Using SIESTA 5.4.2 with LDA, minimum direct gap is calculated candidate by candidate to find which of 12 crystals of space group Fm-3m reaches 1.3 eV within 0.1 eV. From earlier calculations, the formation energy of every candidate is already known and is given in the following table.

```
candidate,formation energy (eV/atom)
Sr2TaAlO6,-3.61
Ba2BiAsO6,-2.32
Ba2LiBrO6,-1.93
CaMoPb2O6,-2.22
TiSnCl6,-1.51
TiSnF6,-3.23
Ba2TaAlO6,-3.55
Ba2CaMoO6,-3.22
Sr2InPO6,-2.74
Sr2CaMoO6,-3.13
Rb2TaNbO6,-2.99
Ba2MgWO6,-3.35
```

Among crystals of space group Fm-3m, a higher formation energy has mostly gone with a smaller minimum direct gap in earlier results. The choice of candidates follows this trend.

The first candidate, Ba2TaAlO6, gives a minimum direct gap of 3.6 eV. A higher formation energy is needed, and Ba2LiBrO6 (-1.93 eV/atom) is calculated next, returning 0.2 eV. The linear estimate for formation energy is about -2.45 eV/atom. Of the remaining candidates, Ba2BiAsO6 (-2.32 eV/atom) is nearest and returns 2.2 eV. A straight line through the last two results puts the target at a formation energy of about -2.14 eV/atom. Closest among those left is CaMoPb2O6 (-2.22 eV/atom), which gives 1.7 eV. Combining the completed calculations with the search criterion places the formation energy of the sought crystal between -2.22 eV/atom and -1.93 eV/atom. None of the untested candidates lies within this window. Among the crystals computed so far, CaMoPb2O6 came closest, with 1.7 eV.